Volume per atom of CoNiPt2 (P3m1) as a function of biaxial strain in the (0001) plane

Target: a volume per atom of 13.54 Å³ ± 0.05 Å³ for CoNiPt2 (P3m1). Parameter varied: biaxial strain in the (0001) plane. Method: PBEsol, SIESTA 5.4.2. The available settings are limited to -3, -1.5, 0, +1.5 and +3 %, and each run uses one of these.

At 0 % the first result is 13.08 Å³.

The current result is too low. It is known that stretching a crystal usually gives it more volume, so the search moves to +3 %, where the value is 13.52 Å³. The result agrees with the target of 13.54 Å³ to within the tolerance, so the search is complete after two runs.